**Target static permittivity for KNaLi2Se2 (P4mm): a scan over biaxial strain in the (001) plane**

At which biaxial strain in the (001) plane does KNaLi2Se2 (P4mm) have a static permittivity of 12.5, to within 0.2? We address this with PBE calculations in Quantum ESPRESSO. Runs were possible only at the settings -2, -1, 0 and +2 %.

At +2 %, the calculation yields 13.1. Since the first setting lies at one end of the range, a result that is too high leaves only one side open. The search moves to 0 %. This run gives 12.2. The search ends without a match. The target of 12.5 lies between the results for 0 % and +2 %. Neither result is within the tolerance. The best available setting is 0 %, which gives 12.2. Linear interpolation places the target near +0.7 %.